The task is to find, among 13 crystals of the CsCl type, one with an elastic constant C12 of 123.3 GPa to within 6.0 GPa. I run PBEsol in Quantum ESPRESSO 7.5 for one candidate after another.

From earlier calculations I already have the formation energy for every candidate:

```
candidate  formation energy (eV/atom)
CaPd                          -0.6207
TiMo                          -0.0411
HfCu                          -0.1047
TlCl                          -0.9704
HfOs                          -0.6721
AlPd                          -0.8918
HfRu                          -0.7737
FePd                           0.0879
GaCo                          -0.3053
ZrRu                          -0.6387
ZnNi                          -0.2512
CoCu                           0.2785
TiFe                          -0.4611
```

The choice follows what earlier results show for crystals of the CsCl type, namely that the elastic constant C12 tends to rise with the formation energy.

For HfOs, the first candidate, the elastic constant C12 comes out as 143.5 GPa. That is too high, so I take a crystal with a lower formation energy next: HfRu, whose formation energy is -0.7737 eV/atom. It gives 120.9 GPa. With this crystal the search is complete after two runs.